Among 14 crystals that contain lanthanum, the search looks for an effective electron mass of 0.670 mₑ, allowing 0.080 mₑ. Each candidate is calculated separately with PBE in VASP. The table lists the band gap of every candidate, taken from earlier calculations.

```
candidate,structure,band gap (eV)
La2Te2BrCl,Pmc2_1,0.77
LaTiAlPbO6,F-43m,2.58
LaAlSe3,R3c,2.24
La3Sn2N3O4,Immm,1.13
La2YScO6,P-3m1,1.97
La2SO6,C2/c,4.75
LaAl2FeO6,R32,0.74
LaScTaNbO8,I-4,3.59
LaScSi2O7,C2,4.58
La2YAl3O9,Cmmm,3.24
KLaTi2O6,Fm-3m,1.71
La4Hf3O12,R-3,4.30
KLa2TaO6,P4mm,2.07
La3AlO6,P3m1,2.39
```

For crystals that contain lanthanum, earlier results link a larger band gap to a larger effective electron mass in most cases. Candidates are chosen with this in mind.

1. Run 1: LaTiAlPbO6, with an effective electron mass of 1.504 mₑ.
2. The result exceeds the target. Next comes La3Sn2N3O4, whose band gap is smaller at 1.13 eV. Result: 0.503 mₑ.
3. Linear estimate from the last two results: a band gap of about 1.37 eV. The closest remaining candidate is KLaTi2O6, at 1.71 eV. Result: 0.582 mₑ.
4. By a linear estimate, the target corresponds to a band gap of about 2.36 eV. Among the remaining crystals, La3AlO6 at 2.39 eV is closest. It gives 0.653 mₑ.

With this result inside the tolerance, the crystal is identified and the search is complete after four runs.